Target: a density of 11.3 g/cm³ for NiPdIr2Si4 (Pm), within 0.1 g/cm³. Setting to vary: share of Si replaced by Ge. Each value is calculated with MACE-MPA-0 in MACE 0.3.16. Only 0, 25, 50, 75 and 100 % can be used as settings.

We start at 75 %. The result is 10.9 g/cm³. Too low. With one point the direction is unclear. A second run at 25 % gives 10.2 g/cm³.

Wrong direction. Next run: 100 %, on the other side. Result: 11.3 g/cm³. This is within the tolerance. The search ends after three runs.

The table lists all runs described above, in the order they were made.

| share replaced (%) | density (g/cm³) |
|---|---|
| 75 | 10.9 |
| 25 | 10.2 |
| 100 | 11.3 |